# Finding the biaxial strain in the (001) plane that gives AgHgAsS3 (Cc) a chosen density

The question is which biaxial strain in the (001) plane gives AgHgAsS3 (Cc) a density of 6.262 g/cm³, with a tolerance of 0.010 g/cm³. Runs with PBEsol in VASP settle it. The setting must come from the list -4.5, -3, -1.5 and 0 %, as these are the only values at which a run is possible.

We start the search at 0 %, which gives 6.176 g/cm³. So far the value is too low. Given that stretching a crystal usually lowers its density, the search turns to -3 %, where the calculation yields 6.335 g/cm³. A straight line through the two latest runs meets the target near -1.6 %. The closest setting on offer is -1.5 %. It returns 6.257 g/cm³. With this value inside the tolerance, the search stops. It takes three runs in all.